Target minimum optical phonon frequency among crystals that contain phosphorus

The search covers 14 crystals that contain phosphorus. Minimum optical phonon frequency is calculated successively with PET-OMat-S in UPET 0.3.1 until a value within 4 cm⁻¹ of 120 cm⁻¹ is found. Values of the bulk modulus, known from earlier calculations, are:

```
candidate   structure  bulk modulus (GPa)
Al7As2P3N2       Imm2                93.6
Ti3Mn3InP        Amm2               132.3
In4SbAs2P          Cm                46.1
Sr2ZnAsP       Cmc2_1                43.7
Nb3AsP2          Fdd2               176.0
Al2PN          Pmn2_1               110.5
Mg2PCl          P-6m2                49.5
Mn3Pd3AsP2        P-6                94.8
LuCo3P2        P6/mmm               175.3
ScTaSbP         P-6m2               108.4
Al4SbPN2         Pmm2               103.6
Mn3Co3AsP2      P-62m               168.4
Ga4In3P7          R3m                66.0
W3P2C             R32               265.9
```

In earlier results for crystals that contain phosphorus, bulk modulus and minimum optical phonon frequency mostly rise together: a higher bulk modulus means a higher minimum optical phonon frequency. This informs which candidate is tried.

For Mg2PCl, the first candidate, the calculation gives 97 cm⁻¹. Too low. Next candidate with a higher bulk modulus: Mn3Pd3AsP2 (94.8 GPa), result 54 cm⁻¹. Mn3Pd3AsP2 does not follow the rule of thumb: its result lies further from the target. Bulk modulus alone does not determine the outcome. Since the value is below the target, W3P2C is chosen for its higher bulk modulus (265.9 GPa). Result: 121 cm⁻¹. The result matches 120 cm⁻¹, so this crystal is the one sought. The search ends after three runs.